Target: a density of 8.80 g/cm³, within 0.20 g/cm³, among 16 crystals that contain tin. Candidates are run one by one with r2SCAN in GPAW 26.7.0.

The mean atomic mass of each candidate is already known:

<table>
<tr><th>candidate</th><th>structure</th><th>mean atomic mass (u)</th></tr>
<tr><td>Si5Ge6Sn</td><td>Pm</td><td>58</td></tr>
<tr><td>ZnSnAsP</td><td>Pmm2</td><td>72</td></tr>
<tr><td>Sn2Pb2TeSe2S</td><td>P4/mmm</td><td>121</td></tr>
<tr><td>MgSn2Pb3Se6</td><td>P3m1</td><td>113</td></tr>
<tr><td>Si3Sn</td><td>Fmm2</td><td>51</td></tr>
<tr><td>HgSnS2</td><td>P3m1</td><td>96</td></tr>
<tr><td>Nb6AlSn</td><td>Pm-3</td><td>88</td></tr>
<tr><td>CuAg2Sn</td><td>Heusler</td><td>99</td></tr>
<tr><td>TiSnO3</td><td>Imma</td><td>43</td></tr>
<tr><td>TaSiSnC</td><td>Pmm2</td><td>85</td></tr>
<tr><td>BaFe2SnO6</td><td>P4/mmm</td><td>46</td></tr>
<tr><td>GeSnTe2</td><td>P4/mmm</td><td>112</td></tr>
<tr><td>Ge3Sn2C3</td><td>P3m1</td><td>61</td></tr>
<tr><td>HfNiSn</td><td>half-Heusler</td><td>119</td></tr>
<tr><td>Si3Ge2Sn</td><td>Cm</td><td>58</td></tr>
<tr><td>SnBi</td><td>rock salt</td><td>164</td></tr>
</table>

The choice is guided by earlier results for crystals that contain tin: where the mean atomic mass is higher, the density is mostly higher as well.

For Si3Ge2Sn, the first candidate, the result is 4.15 g/cm³.

That is too low, so a crystal with a higher mean atomic mass is next: Sn2Pb2TeSe2S, at 121 u. It gives 6.94 g/cm³.

A straight line through the last two results puts the target at a mean atomic mass of about 163 u. Of those left, SnBi comes nearest (164 u) and gives 8.67 g/cm³.

With this result the search is complete: this crystal meets 8.80 g/cm³.